Identification of a crystal with a specified minimum direct gap among crystals that contain molybdenum

The aim is to identify which of 11 crystals that contain molybdenum has a minimum direct gap of 1.14 eV within 0.09 eV. Candidates are calculated one after another with r2SCAN in the unnamed code. Relaxed structures from r2SCAN+rVV10 served as input for the calculations reported here. For all candidates, the mean atomic mass is available in advance, as listed below.

```json
[
  {"candidate": "Mo2Te3Se", "structure": "P3m1", "mean atomic mass (u)": 108.95},
  {"candidate": "W3MoS8", "structure": "P-6m2", "mean atomic mass (u)": 75.33},
  {"candidate": "MoO3", "structure": "P2_1/m", "mean atomic mass (u)": 35.99},
  {"candidate": "Mo4Te5S3", "structure": "Cm", "mean atomic mass (u)": 93.17},
  {"candidate": "W3MoTe8", "structure": "P-6m2", "mean atomic mass (u)": 139.02},
  {"candidate": "Mo2Te3S", "structure": "Cm", "mean atomic mass (u)": 101.13},
  {"candidate": "W3MoSe8", "structure": "P-6m2", "mean atomic mass (u)": 106.60},
  {"candidate": "WMoSeS3", "structure": "Pm", "mean atomic mass (u)": 75.82},
  {"candidate": "W3MoO8", "structure": "P-6m2", "mean atomic mass (u)": 64.62},
  {"candidate": "ZnMoO4", "structure": "C2/c", "mean atomic mass (u)": 37.55},
  {"candidate": "WMo3Te6Se2", "structure": "P3m1", "mean atomic mass (u)": 116.27}
]
```

For crystals that contain molybdenum, it is known from earlier results that a higher mean atomic mass is mostly accompanied by a smaller minimum direct gap. This trend is used to select the next candidate. For W3MoO8, the first candidate, the calculated minimum direct gap is 1.37 eV. A higher mean atomic mass is sought in the next candidate because the last result lies above the target. This leads to W3MoS8, with 75.33 u, which gives 1.55 eV. The calculation of W3MoS8 does not follow the rule of thumb, as the result moved away from the target. Other factors besides the mean atomic mass are thus involved, and the search continues. A higher mean atomic mass is sought in the next candidate because the last result lies above the target. This leads to Mo4Te5S3, with 93.17 u, which gives 1.08 eV. With this result inside the tolerance, the crystal is identified as the one sought, after three runs.